For AlP (zinc blende), the mean nearest-neighbour distance should come to 2.3336 Å, within 0.0020 Å, and the task is to find the biaxial strain in the (111) plane that does this. Calculations are made with r2SCAN in VASP. Runs are possible only at the following settings: -2.4, -1.6, -0.8 and 0 %.

The first run, at -1.6 %, gives 2.3461 Å.

So far the result is too high. It is known that stretching a crystal usually moves its atoms apart. That points to -2.4 % as the next setting, and it gives 2.3350 Å. With this result inside the tolerance, the search is complete after two runs.